The task is to find the strain along [001] under uniaxial stress that gives TaAl3 (I4/mmm) a minimum optical phonon frequency of 170.4 cm⁻¹, to within 0.8 cm⁻¹. The minimum optical phonon frequency is calculated with PET-OMat-S in UPET. The settings open to calculation are -2, -1, 0, +1 and +2 %.

The search starts at +2 %, where the value is 156.8 cm⁻¹.

The opening run sat at one end of the range of settings. Its value is too low. This leaves only the settings on one side. The search continues with 0 %, which yields 165.9 cm⁻¹.

By a linear estimate, the target lies at about -1.0 %. The closest setting we can use is -1 %, which gives 170.2 cm⁻¹.

This value is close enough to the target of 170.4 cm⁻¹. No further run is needed.